Goal: a change in volume per atom of -9.80 % ± 0.40 % for TaSe2 (R3m), by varying the pressure. Calculations: r2SCAN+D3(BJ), the unnamed code. Runs are possible only at 2, 4, 6 and 8 GPa.

Start at 8 GPa, which gives -11.56 %. Since the first run, at an end setting, already gave a value that is too low, only one side is left. Next: 4 GPa, giving -7.15 %.

The last two runs, joined by a straight line, point to about 6.4 GPa. At 6 GPa, the closest available, the result is -9.55 %. This is within the tolerance of the target, so the search ends.